### Matching a desired bulk modulus across crystals that contain aluminium

The question here is which of 13 crystals that contain aluminium has a bulk modulus of 141.7 GPa, within 6.0 GPa, with the bulk modulus calculated for one candidate at a time at the PBEsol level in VASP 6.6.1.

The table below lists the volume per atom of each candidate, taken from earlier calculations.

| candidate | volume per atom (Å³) |
|---|---|
| AlGa2B3N6 (Cm) | 8.429 |
| Ba2NbAlO6 (Fm-3m) | 12.484 |
| AlIn2P2N (P3m1) | 20.260 |
| TiAlNi2 (Heusler) | 12.362 |
| Sc2AlGaN4 (Cm) | 10.123 |
| Al2GaInSb4 (P3m1) | 30.435 |
| Al3NiPtIr (P4mm) | 13.158 |
| AlIn2SbAs2 (I-4m2) | 28.234 |
| ScAlN2 (P-4m2) | 12.305 |
| Al8Cu2PtIr (P422) | 15.127 |
| Al3GaSb2As2 (Pmm2) | 25.903 |
| AlAgS2 (P3m1) | 17.859 |
| TiAlCoAg (P4mm) | 14.005 |

Earlier results for crystals that contain aluminium show that those with a larger volume per atom mostly have a lower bulk modulus, and this trend guided the choice of candidates.

The first candidate is AlIn2SbAs2, whose bulk modulus comes out as 54.8 GPa. As the result falls short of the target, the search turns to a crystal with a smaller volume per atom, namely AlAgS2 (17.859 Å³), and obtains 88.0 GPa. Because the last value is too low, ScAlN2 is chosen next for its smaller volume per atom of 12.305 Å³, yielding 169.5 GPa. Joining the last two results by a straight line suggests a volume per atom near 14.199 Å³. The nearest remaining candidate is TiAlCoAg, with 14.005 Å³, for which the result is 144.8 GPa. As this result meets the target within the tolerance, this crystal is the one being looked for, and the search was complete after four runs.